Screening of films that contain zirconium for a target density of states near the Fermi level

Which of 10 films that contain zirconium has a density of states near the Fermi level of 0.346 states/eV per atom within 0.030 states/eV per atom? Candidates are calculated one after the other with PBEsol in the unnamed plane-wave code.

Values of mean nearest-neighbour distance for each candidate, from earlier calculations, are listed below.

```
candidate,crystal structure,film,mean nearest-neighbour distance (Å)
Zr6ZnSb2(10-10),P-62m,13.2 Å,2.8158
ZrReSi(10-10),P-62m,12.0 Å,2.5610
ZrNbN2(11-20),P-6m2,9.1 Å,2.1335
ZrRuP(001),Pnma,3.6 Å,2.3949
ZrVP(001),Pnma,3.9 Å,2.4636
Zr2HfN3(10-10),P-3m1,11.1 Å,2.1646
ZrHf4C5(100),C2/m,14.1 Å,2.2175
Zr2TiB6(10-11),–,"13 Å, Ti at the surface",2.0085
Zr2N(100),rutile,8.1 Å,2.2097
ZrTiN2(110),P4/mmm,11.0 Å,2.1471
```

Among films that contain zirconium, a larger mean nearest-neighbour distance has mostly been found together with a higher density of states near the Fermi level in earlier results. This trend is used to select candidates.

1. First run: Zr6ZnSb2(10-10), with a density of states near the Fermi level of 1.005 states/eV per atom.
2. Too high. Moving to a smaller mean nearest-neighbour distance, the next run is ZrHf4C5(100) (mean nearest-neighbour distance 2.2175 Å), with a result of 0.381 states/eV per atom.
3. Fitting a straight line to the last two points, the target corresponds to a mean nearest-neighbour distance near 2.1839 Å. Zr2HfN3(10-10), at 2.1646 Å, is the nearest candidate left and yields 0.366 states/eV per atom.

With this result the target of 0.346 states/eV per atom is met. This is the crystal sought.